Search over thickness of a film with (11-20) faces for a wanted electron affinity of MgCd2O3 (P3m1)

The question was at which thickness of a film with (11-20) faces the electron affinity of MgCd2O3 (P3m1) reaches 4.27 eV, within 0.04 eV. It was answered by calculations with r2SCAN in the unnamed code. Runs can only be carried out at the following settings: 3.5, 5.2, 7 and 8.7 Å.

A value of 4.03 eV was obtained from the first run, at 5.2 Å. Too low a value was obtained, and one run does not show which way to go. A second run at 3.5 Å gave 3.57 eV. The step took the value further from the target, so 8.7 Å, on the opposite side, was tried next. It gave 4.37 eV. Since the target falls between the results at 5.2 Å and at 8.7 Å, 7 Å was taken next, lying between them. It gave 4.28 eV. This agrees with the target of 4.27 eV within the tolerance. In total, four runs were made.